**Crystals that contain germanium screened by minimum direct gap**

We search 11 crystals that contain germanium for a crystal whose minimum direct gap is 1.61 eV to within 0.20 eV. Each candidate is calculated separately with TASK, using GPAW 26.7.0. The atomic positions and cell shapes had already been relaxed with r2SCAN, not with the method used for these calculations.

The mean atomic mass of each candidate is already known and is listed below.

| candidate | mean atomic mass (u) |
|---|---|
| Hf2SiGeO8 (I-4) | 49 |
| Ge3SnTe4 (C2/m) | 106 |
| Ga2CdGeAs4 (I-42m) | 78 |
| TiGeO4 (Pnc2) | 31 |
| Si11Ge (Pmm2) | 32 |
| Ti2SiGeO8 (I-4) | 27 |
| GeBi2Te2Se2 (Imm2) | 129 |
| Zr2SiGeO8 (I-4) | 34 |
| Si2Ge4SnPb (I-4) | 84 |
| GeS (rock salt) | 52 |
| Be2GeSnAs4 (I-4) | 64 |

We can use a trend from earlier results for crystals that contain germanium: those with a higher mean atomic mass mostly show a smaller minimum direct gap.

First, TiGeO4 is calculated, with a result of 3.58 eV.

The result is too high. Going to a higher mean atomic mass leads us to Be2GeSnAs4 (mean atomic mass 64 u), with a result of 1.59 eV.

That is within the tolerance, so the search ends with this crystal.